We search for the shear strain between [0001] and [11-20] that brings the mean nearest-neighbour distance of VB2 (P6/mmm) to 1.897 Å, within 0.001 Å, using MACE-MPA-0 calculations in MACE. Calculations are available only at 0, +2.25, +4.5 and +6.75 %.

Starting at 0 %, the result is 1.912 Å.

With the value of the first run too high at the extreme setting, the search can proceed in one direction only. It continues with +4.5 %, giving 1.897 Å.

This is within tolerance of the target, 1.897 Å, and the search ends after two runs.